This search looks for a crystal with an ionisation energy of 5.752 eV, within 0.070 eV, among 10 films with (11-20) faces. The ionisation energy is calculated with PBE in CP2K 2026.2, one candidate at a time. PBEsol was used for an earlier relaxation of the crystal structures.

Earlier calculations provide the starting data. The table lists the band gap for each candidate.

\begin{tabular}{lrrr}
\hline
candidate & crystal structure & film & band gap (eV) \\
\hline
GaAlSb2(11-20) & P3m1 & 4.3 Å & 1.40 \\
Al5Sb4As(11-20) & R3m & 8.6 Å & 0.75 \\
Al2GaInP4(11-20) & R3m & 9.8 Å & 1.04 \\
TiZnO3(11-20) & R-3 & 5.1 Å & 2.81 \\
B3BiSbAs(11-20) & P3m1 & 7.3 Å & 0.30 \\
GaAlN2(11-20) & R3m & 6.3 Å & 2.08 \\
LiAlS2(11-20) & P3m1 & 7.5 Å & 2.75 \\
Zn2TeS(11-20) & P3m1 & 8.1 Å & 2.01 \\
ScInO3(11-20) & R3c & 10.8 Å & 2.13 \\
NaInS2(11-20) & R-3m & 7.6 Å & 2.29 \\
\hline
\end{tabular}

Earlier results cover films with (11-20) faces. They show that a larger band gap mostly comes with a higher ionisation energy. The workflow uses this to pick candidates.

The search begins with Al2GaInP4(11-20), which gives an ionisation energy of 5.595 eV. Since the value is too low, the next crystal needs a larger band gap. GaAlSb2(11-20) has a band gap of 1.40 eV. Its calculated value is 5.205 eV. GaAlSb2(11-20) breaks the expected tendency. Its result is further from the target than before. The band gap is therefore not the only factor. Since the value is too low, the next crystal needs a larger band gap. Zn2TeS(11-20) has a band gap of 2.01 eV. Its calculated value is 5.438 eV. The value falls short of the target. A crystal with a larger band gap is chosen next: NaInS2(11-20), at 2.29 eV. It gives 5.728 eV. This crystal is the one that was looked for. The search ends here.